## Finding the biaxial strain in the (001) plane that gives In2AsN (P-4m2) the mean nearest-neighbour distance I want

The aim is to locate the biaxial strain in the (001) plane for which the mean nearest-neighbour distance of In2AsN (P-4m2) comes to 2.306 Å within 0.001 Å, using PBEsol in ABINIT 10.8.3. The calculations can only be done at -3, -2, -1 and 0 %, not at values in between.

The search begins at 0 %, which gives 2.325 Å. The value so far is too high, and since stretching a crystal usually moves its atoms apart, the next setting to try is −2 %, which gives 2.312 Å. A linear estimate from the last two results points to roughly −2.9 %. Running at −3 %, the nearest setting to that, gives 2.305 Å. That meets the target within the tolerance, so we can stop here.